**Adjustment of biaxial strain in the (0001) plane to reach a specified mean nearest-neighbour distance for GaInAsP (R3m)**

This search addresses the biaxial strain in the (0001) plane at which GaInAsP (R3m) attains a mean nearest-neighbour distance of 2.468 Å (tolerance 0.001 Å), using GPAW at the r2SCAN+D3(BJ) level. The search was confined to the discrete settings -1, -0.5, 0, +0.5 and +1 %.

The search is started at -0.5 %, where 2.462 Å is obtained.

The current value was too low. Given that stretching a crystal usually moves its atoms apart, a run at +0.5 % was carried out, and 2.469 Å was found.

With this value, the target of 2.468 Å is reached within the tolerance after two runs, and the search was stopped.